We sought the biaxial strain in the (0001) plane at which the volume per atom of Co3Mo (P6_3/mmc) reaches 11.236 Å³, within 0.010 Å³, using PBEsol calculations in the unnamed code. Runs are available at -0.5, 0, +0.5 and +1 % and at no other settings.

A calculation at 0 % gives a value of 11.078 Å³.

Given that stretching a crystal usually gives it more volume, and that the value found so far is too low, the search continues at +1 %. The result there is 11.233 Å³.

This meets the target within the tolerance, and the search is therefore complete.